## Finding the share of S replaced by Se that gives NbCu3S4 (P-43m) a chosen lattice parameter a

At which share of S replaced by Se does the lattice parameter a of NbCu3S4 (P-43m) come to 5.5830 Å, within 0.0090 Å? Calculations with PBE in the unnamed code answer this. Runs are available only at the following settings: 0, 25, 50, 75 and 100 %.

The first calculation is done at 75 % and comes out at 5.6758 Å. The value is above the target, and a single run cannot tell the direction. A second run at 50 % gives 5.6301 Å. The last two runs, joined by a straight line, give an estimate of about 24 %. The next run therefore goes to 25 %, the nearest available setting, giving 5.5849 Å. This result is close enough to the target of 5.5830 Å, and the search stops after three runs.